One at a time, 10 crystals that contain magnesium are calculated with SevenNet-l3i5 in SevenNet until one has a bulk modulus of 94 GPa, within 4 GPa. For each candidate, the mean nearest-neighbour distance is known from earlier calculations:

```
candidate            mean nearest-neighbour distance (Å)
Mg3ZnSi2O8 (Pmc2_1)                               1.7732
Mg2TiSn3O10 (Cm)                                  2.0012
MgCd5Se3S3 (P3m1)                                 2.5892
MgPtO2 (R-3m)                                     1.9496
MgZn4Te2Se3 (R3m)                                 2.5506
Mg14AgSb (P-6m2)                                  3.1070
MgZn2SnO4 (C2/m)                                  2.1370
MgZnSi2O6 (R3)                                    1.8316
MgBeSi2As4 (I-4)                                  2.3598
MgZnO2 (Pmc2_1)                                   1.9916
```

The choice is guided by earlier results for crystals that contain magnesium: where the mean nearest-neighbour distance is larger, values of bulk modulus are mostly lower.

The first candidate is MgPtO2, with a bulk modulus of 136 GPa. This is more than the target, which points toward a larger mean nearest-neighbour distance. MgBeSi2As4, with 2.3598 Å, gives 65 GPa. The last two results, joined by a straight line, suggest a mean nearest-neighbour distance of about 2.1923 Å. Among the rest, MgZn2SnO4 (2.1370 Å) is nearest. It gives 94 GPa. That meets the target of 94 GPa, and the search stops after three runs.